We look for a crystal with an effective hole mass of 0.241 mₑ, give or take 0.020 mₑ, among 10 crystals that contain sulfur. The effective hole mass is computed for one candidate after another, with LDA in SIESTA 5.4.2. For each candidate, the band gap from earlier calculations is as follows.

| candidate | structure | band gap (eV) |
|---|---|---|
| Mg3TeSeS | P3m1 | 1.5 |
| Zn5Hg3SeS7 | P3m1 | 0.3 |
| Cd2PbSeS2 | P3m1 | 1.1 |
| Al2Cu2TeS3 | C2 | 1.4 |
| Li3TaS4 | P-43m | 3.0 |
| NaAlS2 | I-42d | 3.6 |
| MgZnCd2S4 | Pm | 1.8 |
| Zn4TeSe2S | Cm | 1.1 |
| Zn2CdS3 | P3m1 | 1.6 |
| CdPbS2 | R-3m | 0.6 |

Among crystals that contain sulfur, a larger band gap has mostly gone with a larger effective hole mass in earlier results. We use that to guide the choice.

The search begins with Li3TaS4. Its effective hole mass is 1.742 mₑ. Being too high, this points towards a smaller band gap. The candidate Zn5Hg3SeS7, with a band gap of 0.3 eV, gives 0.236 mₑ. So this is the one, and no further candidates need checking.